Going through crystals that contain silicon to match a density

We're looking through 15 crystals that contain silicon for a density of 6.7 g/cm³, with a tolerance of 0.2 g/cm³. The density of each candidate is calculated with MACE-MPA-0 in MACE 0.3.16 as we go.

Already known for each candidate is its mean atomic mass, shown below.

| candidate | structure | mean atomic mass (u) |
|---|---|---|
| SiGeO4 | R-3m | 27.5 |
| Ti2SiC | Pmmn | 34.0 |
| Nb6AlSiC4 | P-6m2 | 55.0 |
| WSiO5 | Amm2 | 41.7 |
| SrTaRu2Si2 | P4mm | 87.8 |
| SiSn3O8 | R-3 | 42.7 |
| Cs2Na2SiO4 | P-1 | 44.9 |
| SmAuSi | P4/nmm | 125.1 |
| TiSi2GeO8 | P-1 | 25.4 |
| TiSi2GeN4O2 | P1 | 26.5 |
| Nb3Cr3Si2 | R32 | 61.4 |
| TiNbSi4 | Amm2 | 42.2 |
| Sc2ZnSi | P4/mmm | 45.8 |
| Be2SiSnP4 | I-4 | 36.1 |
| Ta2WSi4Ge2 | C2 | 89.3 |

We can lean on earlier results here. For crystals that contain silicon, a higher mean atomic mass mostly comes with a higher density.

The first candidate is SiGeO4, and it gives 2.4 g/cm³. The result lies below the target. The next candidate therefore has a higher mean atomic mass, namely SrTaRu2Si2 at 87.8 u, and gives 7.4 g/cm³. The value is too high. A crystal with a lower mean atomic mass is taken next, Nb3Cr3Si2 (61.4 u), and gives 7.2 g/cm³. The result exceeds the target, and the search turns to a lower mean atomic mass. The choice is Nb6AlSiC4, at 55.0 u, which yields 6.8 g/cm³. So the search is over, since this crystal is the one being looked for.